Calculations with optB88-vdW in VASP 6.6.1 are used to determine the pressure at which the mean nearest-neighbour distance of Cr2Al (I4/mmm) equals 2.4349 Å, within 0.0010 Å. Calculations are available only at the following settings: 0, 2, 4 and 6 GPa.

Run 1 is made at 0 GPa and gives 2.4496 Å. It is known that pressure usually brings the atoms closer together. As the value was too high, the search moved to 2 GPa, and the result was 2.4421 Å.

A straight line through the last two runs reaches the target at about 3.9 GPa. The nearest available setting is 4 GPa, which gives 2.4349 Å. This meets the target within the tolerance. In total, three runs were needed.

Table of all runs, listed in the order in which they were carried out:

```
pressure (GPa)  mean nearest-neighbour distance (Å)
0                                            2.4496
2                                            2.4421
4                                            2.4349
```